**Finding a target density of states near the Fermi level among crystals that contain hafnium**

The aim was to find, among 9 crystals that contain hafnium, one whose density of states near the Fermi level is 1.539 states/eV per atom to within 0.020 states/eV per atom. I used PBE in the unnamed code and calculated one candidate at a time.

For each candidate, the volume per atom is already known from earlier calculations. I collect these values in the following table.

```
candidate             volume per atom (Å³)
Hf2Cd (I4/mmm)                       22.00
Hf2TiCN2 (Imm2)                      11.38
HfTaCN (P3m1)                        11.89
Hf2Pd (antifluorite)                 22.41
ZrHfC2 (R-3m)                        12.81
Sr2HfRuO6 (C2/m)                     13.17
KHf2AlO6 (Fm-3m)                     14.05
HfTaN (P4/nmm)                       14.63
ZrHfN2 (P4/nmm)                      11.94
```

I relied on a trend seen in earlier results for crystals that contain hafnium: where the volume per atom is larger, the density of states near the Fermi level is mostly higher as well.

For the first candidate, Sr2HfRuO6, the density of states near the Fermi level is 0.285 states/eV per atom. Too low, so I looked for a larger volume per atom and took Hf2Pd (22.41 Å³). The result is 1.529 states/eV per atom. I therefore take this crystal as the answer to the search, after two runs in total.